Searching crystals that contain zinc for a target formation energy

Among 11 crystals that contain zinc, you look for a formation energy of −0.4349 eV/atom, with a tolerance of 0.0800 eV/atom. The calculations run one by one in MACE with MACE-MPA-0.

The following table shows, for each candidate, the volume per atom that earlier calculations report.

```
candidate,structure,volume per atom (Å³)
Zn3HgSe4,Cm,25.4
ZnPb3,Fm-3m,28.9
ZnPb2S3,P3m1,29.5
Sc2ZnO4,spinel,12.2
ZnAlAuO4,R3m,11.8
K4ZnP2,R-3m,34.2
ZnSn2PbO6,R3,13.1
Mg8ZnCdO10,C2/m,10.1
Zn3BeO4,Cm,10.9
Mg2ZnCd2O5,Cm,14.0
CaZn2Cd3O6,P3m1,15.6
```

Earlier results for crystals that contain zinc show that a larger volume per atom mostly goes with a higher formation energy. We use this to choose the next candidate.

For Sc2ZnO4, the first candidate, you obtain −3.0595 eV/atom.

That is too low, so the next candidate has a larger volume per atom: ZnPb2S3, with 29.5 Å³. It gives −0.4619 eV/atom.

The value is close enough to −0.4349 eV/atom, so this crystal is the answer.